At what strain along [001] under uniaxial stress does the band gap of Ba2HfO4 (I4/mmm) reach 6.14 eV, to within 0.02 eV? We answer this with calculations using GLLB-SC in GPAW 26.7.0. Before these calculations, all structures were relaxed using PBEsol. Calculations are possible at -3, -2, -1 and 0 %, but not at any setting in between.

At -3 %, the first calculation gives 6.10 eV.

At the extreme setting the value is too low. With no setting further out to try, the search has to continue on the opposite side, and -2 % is the next candidate. Its result is 6.19 eV.

Although 6.14 eV falls between the results for -3 % and -2 %, neither is close enough, and there is no setting between them to try. We therefore report -3 %, at 6.10 eV, as the closest. Interpolating linearly between the two suggests the target would be reached at about -2.6 %.